Runs with r2SCAN in the unnamed code are used to find the strain along [010] under uniaxial stress at which the uniaxial stress of Ga2BP3 (Cmc2_1) equals 1.6 GPa within 0.3 GPa. Calculations are available only at the following settings: -1.5, -0.75, +0.75 and +1.5 %.

We start at -0.75 % and obtain -1.6 GPa.

The value so far is too low. Since more stretching needs more tensile stress, the next run moves to +0.75 %, which gives 1.6 GPa.

This lies within the tolerance of the target, so the search ends after two runs.